# A crystal with a target volume per atom among crystals of space group Cmcm that contain cobalt

I wanted to find, among 15 crystals of space group Cmcm that contain cobalt, one with a volume per atom of 14.76 Å³ give or take 0.70 Å³. Each candidate was calculated in turn with PBE in VASP 6.6.1. Here are the candidates with their known mean atomic mass:

\begin{tabular}{lr}
\hline
candidate & mean atomic mass (u) \\
\hline
Dy3Co2Si3 & 86 \\
V3Co2Ni2C7 & 34 \\
Zr2CoGe4 & 76 \\
TbGa2In2Co & 98 \\
HoGa4Co & 84 \\
Sm3Co2Si3 & 82 \\
Zn3Co5Ge2 & 64 \\
Er2V9Co3 & 69 \\
Er3Co2Si3 & 88 \\
TiCo2Mo2Si3 & 55 \\
La5Al2Co2Sn & 99 \\
Rb2CoAs2 & 76 \\
TbGa3Co2 & 81 \\
Cr3Co3IrC7 & 44 \\
Tm3CoGe3 & 112 \\
\hline
\end{tabular}

In earlier results for crystals of space group Cmcm that contain cobalt, the ones with a higher mean atomic mass mostly had a larger volume per atom, which is what I used here.

The first candidate is Zn3Co5Ge2, and its volume per atom comes out as 13.17 Å³. To bring the value up, Er2V9Co3 is chosen for its higher mean atomic mass (69 u). Result: 14.92 Å³. That matches 14.76 Å³, so this is the crystal I was after, found in two runs.